**The biaxial strain in its plane at which ZrSnSe4 (single layer) reaches a given film height**

The task is to find the biaxial strain in its plane at which ZrSnSe4 (single layer) has a film height of 3.067 Å, within 0.010 Å. The runs use r2SCAN in the unnamed code. Only the following settings are available: 0, +1.5, +3 and +6 %.

A first calculation at 0 % yields 3.144 Å.
A value that is too high at an end setting leaves one direction open. The search takes that direction. +1.5 % gives 3.090 Å.
The value moved toward the target but did not reach it. A run further on, at +3 %, gives 3.035 Å.
No setting meets the tolerance. +1.5 % and +3 % are neighbouring settings. The target 3.067 Å lies between their results, but neither result is close enough. The closer one is +1.5 %, with 3.090 Å. A straight line between the two results reaches the target at about +2.1 %.